Finding the biaxial strain in the (0001) plane that gives Mg2TlHgPt2Si2 (P3m1) the wanted density

For Mg2TlHgPt2Si2 (P3m1), we search for the biaxial strain in the (0001) plane that gives a density of 8.75 g/cm³ within 0.01 g/cm³, calculating each setting with PBE in VASP 6.6.1. Keep in mind that calculations are available only at 0, +0.8, +1.6 and +2.4 %, so the answer has to be one of these settings.

The first run, at 0 %, gives 8.98 g/cm³. So far the result is too high. Recall that stretching a crystal usually lowers its density. Following that, we try +0.8 % next and obtain 8.89 g/cm³.

Drawing a straight line through the last two results, we expect the target at about +2.04 %. The nearest setting we can use is +2.4 %, and it gives 8.76 g/cm³. That is close enough to the target of 8.75 g/cm³, and the search ends after three runs.